## Share of Cs replaced by Rb needed for a chosen volume per atom in Cs2AgBiF6 (Fm-3m)

Target: a volume per atom of 19.94 Å³ for Cs2AgBiF6 (Fm-3m), within 0.03 Å³. I vary the share of Cs replaced by Rb and calculate with r2SCAN, using VASP 6.6.1. My choice is limited to 0, 25, 50, 75 and 100 %.

I start at 0 %. It gives 20.47 Å³.

I started at one end of the available settings and the value was too high. Every remaining setting lies on one side. With 25 % the value is 20.29 Å³.

From a straight line through the last two runs: about 74 %. Next run at 75 %, the closest I can use. Result: 19.94 Å³.

This result is within the tolerance, so no further runs are needed.